## On the biaxial strain in the (0001) plane required for a given volume per atom of Ge2As2Te5 (P-3m1)

This section seeks the biaxial strain in the (0001) plane that brings the volume per atom of Ge2As2Te5 (P-3m1) to 27.81 Å³ within 0.03 Å³, using a series of rev-vdW-DF2 calculations in VASP. The set of settings at which calculations were possible is limited to 0, +0.8, +1.6 and +2.4 %.

The first calculation, at +2.4 %, gives 28.23 Å³.

At this stage the result is too high. It is known that stretching a crystal usually gives it more volume, and the search therefore moves to +1.6 %. This setting gives 28.03 Å³.

The last two results, joined by a straight line, indicate a setting of about +0.72 %. The next run uses the closest available value, +0.8 %, and gives 27.83 Å³.

The target is thus reached within the tolerance, and the search ends here.

For reference, the table below lists every run discussed so far, arranged in the order of execution.

```
strain (%)  volume per atom (Å³)
2.4                        28.23
1.6                        28.03
0.8                        27.83
```